We wish to determine the share of Br replaced by I for which Ca4SiBr4 (P-43m) has a volume per atom of 35.181 Å³, allowing a tolerance of 0.300 Å³. Each trial is a calculation with LDA, carried out in SIESTA 5.4.2. Runs may be carried out at 0, 25, 50, 75 and 100 %, and at no other settings.

We begin at 100 %, which yields 39.744 Å³.
The first run was made at the extreme setting, and the value obtained is too high. Only settings on one side remain, so 50 % is taken next. It gives 36.044 Å³.
The last step went in the right direction but not far enough, so we go further, to 25 %. This gives 35.161 Å³.
The result therefore meets the target within the tolerance. In total, three runs were needed.